**Finding a crystal with a given formation energy among crystals of space group Cm**

Calculations with LDA (SIESTA 5.4.2) were run on one candidate after the other to find which of 10 crystals of space group Cm has a formation energy of -0.45 eV/atom, with a tolerance of 0.05 eV/atom. From earlier calculations, the mean nearest-neighbour distance is already known for every candidate. These values are collected below.

| candidate | mean nearest-neighbour distance (Å) |
|---|---|
| NaSiGeN3 | 1.8442 |
| Al2GaIn5As2P6 | 2.4523 |
| Al4As3P | 2.4049 |
| Sc2Cd3SnO8 | 2.0644 |
| CdSn5O6 | 2.1907 |
| Bi4Te5Se | 2.9550 |
| Ti2Se3S | 2.4543 |
| Ga2In4Sb3P3 | 2.5169 |
| In4As3P | 2.5782 |
| Ga4As3P | 2.3959 |

For crystals of space group Cm, earlier results indicate that the formation energy is mostly higher where the mean nearest-neighbour distance is larger. This relation was used to choose candidates. To begin, Bi4Te5Se is taken, giving a formation energy of -0.18 eV/atom. Too high. A crystal with a smaller mean nearest-neighbour distance is chosen, In4As3P (2.5782 Å), and gives -0.20 eV/atom. The value lies above the target. The search therefore moves to Al2GaIn5As2P6, whose mean nearest-neighbour distance of 2.4523 Å is smaller, and obtains -0.29 eV/atom. From a straight line through the two most recent results, the target corresponds to a mean nearest-neighbour distance of roughly 2.2285 Å. The nearest remaining candidate, CdSn5O6 (2.1907 Å), gives -1.53 eV/atom. The linear estimate based on the last two results is a mean nearest-neighbour distance of about 2.4185 Å. Of the candidates not yet calculated, Al4As3P (2.4049 Å) lies nearest and yields -0.52 eV/atom. No crystal meeting the criterion was found. Taken together, the computed results and the search rule place the required mean nearest-neighbour distance between 2.4049 Å and 2.4523 Å, and none of the candidates not yet computed lies in this window. The nearest value obtained was -0.52 eV/atom, for Al4As3P.